Search for the pressure that gives La2LuYO6 (P3m1) a target volume per atom

The question is at which pressure the volume per atom of La2LuYO6 (P3m1) reaches 14.519 Å³, within 0.030 Å³. Calculations with MACE-MPA-0 in MACE answer it. Only the settings 0, 1.5, 3 and 6 GPa are available for runs.

The search starts at 0 GPa. The result is 14.879 Å³. Status: the value is too high. Known relation: pressure lowers the volume per atom. Next setting: 1.5 GPa. Result: 14.699 Å³. Drawing a straight line through the last two runs puts the target at about 3.0 GPa. The run is made at 3 GPa, as close as possible. It gives 14.528 Å³. The condition is fulfilled. No further runs are needed.